**How the shear strain between [1-100] and [11-20] can be chosen to give CoNi3Si8 (R-3m) a required mean nearest-neighbour distance**

Here the aim is to adjust the shear strain between [1-100] and [11-20] until the mean nearest-neighbour distance of CoNi3Si8 (R-3m) comes within 0.0004 Å of 2.2767 Å. Each run is a calculation with LDA in CP2K 2026.2. The calculations can be carried out only at the following settings: 0, +1.12, +2.25 and +3.38 %.

Our starting point is +1.12 %, which gives 2.2741 Å. The result falls short of the target. With only one point, the right direction is unknown, so a second calculation follows at +3.38 %. It gives 2.2683 Å. A straight line through the last two results reaches the target at about +0.1 %. The nearest available setting is 0 %, which gives 2.2765 Å. This completes the search: 0 % gives 2.2765 Å, which meets the target. It took three runs in all.